To find which of 8 crystals that contain copper reaches a melting point of 1106.0 K (within 20.0 K), candidates were run one by one with PBEsol in VASP 6.6.1. Melting was simulated with a machine-learned potential, and the result corrected to PBEsol. The table below lists the shear modulus of each candidate, taken from earlier calculations.

```
candidate     structure  shear modulus (GPa)
Cu2ZnSnSe4        I-42m                   25
Cu2ZnSnS4         I-42m                   30
CaCu5            P6/mmm                   46
GaCuSe2           I-42d                   31
GaCuS2            I-42d                   38
MgCu2       cubic Laves                   49
CdCu2SiTe4        I-42m                   23
GaCuTe2           I-42d                   27
```

For crystals that contain copper, earlier results link a higher shear modulus to a higher melting point in most cases. The choice of candidates follows that trend.

Starting with Cu2ZnSnS4 gives a melting point of 976.2 K. Too low. Moving to a higher shear modulus, the next candidate is GaCuSe2 (31 GPa), which gives 1093.2 K. Target of 1106.0 K met. This crystal is the one the search was after.